Target: a Young's modulus of 212.0 GPa within 8.0 GPa, among 12 crystals of four elements. Each candidate was calculated individually with MACE-MPA-0+D3(BJ) using MACE 0.3.16.

Values of the formation energy from earlier calculations are collected below for all candidates.

| candidate | structure | formation energy (eV/atom) |
|---|---|---|
| TaNbB2O8 | I-4m2 | −2.800 |
| Ca2TiPtO6 | C2/m | −2.557 |
| GaTlCu2S4 | I-4 | −0.467 |
| Y2Al2InN5 | R3m | −1.065 |
| Ba2SrTi3O9 | Cm | −3.339 |
| AlGa5Sb2As4 | P1 | −0.245 |
| ScAgPt3O8 | R3m | −1.122 |
| ZrSnSe2S2 | Pm | −0.947 |
| Ca2TiSnO6 | R3 | −2.914 |
| BeCd2HgTe4 | Pmm2 | −0.236 |
| HfSi2SnO8 | I-4m2 | −2.878 |
| HfGeN2O | Cm | −1.399 |

Among crystals of four elements, a higher formation energy has mostly gone with a lower Young's modulus in earlier results, and the selection was made accordingly.

For TaNbB2O8, the first candidate, the calculated Young's modulus is 357.2 GPa.

Too high. Moving to a higher formation energy, the next candidate is ScAgPt3O8 (−1.122 eV/atom), which yields 85.2 GPa.

Too low. Moving to a lower formation energy, the next candidate is Ca2TiPtO6 (−2.557 eV/atom), which yields 214.2 GPa.

This crystal meets the criterion, and the search stops here.